Goal of this search: a lattice parameter a of 7.9835 Å for KNaZn2F6 (Fm-3m), with a tolerance of 0.0200 Å. The setting varied is pressure. Calculations use PBE in GPAW 26.7.0. Each run must use one of the listed settings. These are 0, 3, 6, 9 and 12 GPa.

First try: 9 GPa. This gives 7.9142 Å. We know that pressure usually shortens the lattice parameters. The current value is too low. This points to 3 GPa as the next setting. The result is 8.0757 Å. The linear estimate from the last two runs is 6.4 GPa. Nearest to that is 6 GPa, which gives 7.9898 Å. The result matches 7.9835 Å within the tolerance. We stop here.